This search went through 16 crystals that contain oxygen to find one with a shear modulus of 21.8 GPa, within 3.0 GPa, with the shear modulus obtained for each candidate in turn from PBEsol calculations in VASP. The formation energy of each candidate was already known from earlier calculations and is listed below.

| candidate | structure | formation energy (eV/atom) |
|---|---|---|
| Zr3HfO8 | P-4m2 | −3.567 |
| TiSnO3 | P2_1/m | −2.405 |
| LuYV2O8 | I-4m2 | −3.096 |
| ZnBe2CdO4 | Pm | −1.892 |
| ScInW2O8 | P-3m1 | −2.300 |
| BaSrZrTiO6 | Pmmm | −3.299 |
| Rb2Hf2O5 | P4/mmm | −2.847 |
| Sr6SnO8 | Fm-3m | −2.660 |
| LaSc2BiO6 | R3 | −3.035 |
| MgZnO2 | Pmc2_1 | −2.106 |
| AlInCu2O4 | R-3m | −1.572 |
| YBiO3 | P3m1 | −2.427 |
| Sr2HfSnO6 | P4/mmm | −2.900 |
| Sr3SiO | Imma | −1.387 |
| LuYO3 | R3c | −3.718 |
| Na3Ag3I2O2 | P-4m2 | −0.772 |

For crystals that contain oxygen, earlier results had shown that the formation energy and the shear modulus mostly moved in opposite directions, with a higher formation energy giving a lower shear modulus. We relied on this when choosing. The first candidate was LuYV2O8, whose shear modulus came out at 52.7 GPa. The result was above the target, and we moved to a higher formation energy with MgZnO2 (−2.106 eV/atom), which gave 42.7 GPa. With the result too high, we chose Sr3SiO, whose formation energy of −1.387 eV/atom was higher. Its calculation gave 23.2 GPa. This was the crystal we had been looking for, and the search ended there.